Calculations with r2SCAN in GPAW are used to find the pressure that brings the lattice parameter a of MoB (Cmcm) to 3.1379 Å, within 0.0020 Å. Calculations are available only at the following settings: 0, 2.5, 5 and 10 GPa.

Starting at 0 GPa, the value comes out as 3.1473 Å. The value so far is too high. Since pressure usually shortens the lattice parameters, the next run uses 5 GPa, which gives 3.1307 Å.

A straight line through the two latest runs gives about 2.8 GPa. Rounded to the nearest setting, 2.5 GPa, the run yields 3.1388 Å. With this value inside the tolerance, the search is complete after three runs.